# Finding the biaxial strain in the (0001) plane that gives Si4GeSn3 (R3m) a chosen strain normal to the plane

Which biaxial strain in the (0001) plane gives Si4GeSn3 (R3m) a strain normal to the plane of 0.6 %, within 0.1 %? To find out, we calculate the strain normal to the plane with GFN1-xTB in tblite 0.8.0 at several settings. Only the settings -1.6, -0.8, +0.8 and +1.6 % are open to calculation, and no values in between can be tried.

Starting at +0.8 %, we find −0.6 %. So far the value is too low. Physics gives a clear hint here: a crystal that is stretched in a plane usually gets thinner across it. Following that hint, we move to −1.6 % and obtain 1.3 %. Drawing a straight line through the last two results, we expect the target at roughly −0.72 %. We run at −0.8 %, the closest available setting, and obtain 0.6 %. That is close enough to the target of 0.6 %, so we stop.